Target: a density of 5.95 g/cm³ ± 0.02 g/cm³ for SrZn2Sb2 (P-3m1). Runs with PBEsol in GPAW vary the pressure until the target is met. Runs are possible only at 0, 1, 2 and 4 GPa.

The first run, at 0 GPa, gives 5.83 g/cm³. The current result is too low. It is known that pressure raises the density. This points to 2 GPa, which gives 6.05 g/cm³. By a straight line through the two latest runs, the target falls at about 1.1 GPa. The closest setting, 1 GPa, yields 5.94 g/cm³. With this result inside the tolerance, the search ends. It takes three runs in all.